### The volume per atom of LaB6 (Pm-3m) as a function of biaxial strain in the (001) plane

At which biaxial strain in the (001) plane does LaB6 (Pm-3m) have a volume per atom of 9.77 Å³, within 0.02 Å³? Calculations with PBEsol in Quantum ESPRESSO provide the answer. Runs exist for -2.4, -1.6, -0.8 and 0 % and for no other settings, so the question has to be answered on this grid.

Our first run is at 0 %. It gives 10.07 Å³.

Our current result is too high. We know from physics that stretching a crystal usually gives it more volume. This points to -0.8 % as the next setting, and the calculation gives 9.92 Å³.

A linear estimate based on the last two runs places the target at roughly -1.60 %. At -1.6 %, the closest setting we can use, the result is 9.77 Å³.

The value of 9.77 Å³ at -1.6 % lies within the tolerance, so the search is complete after three runs.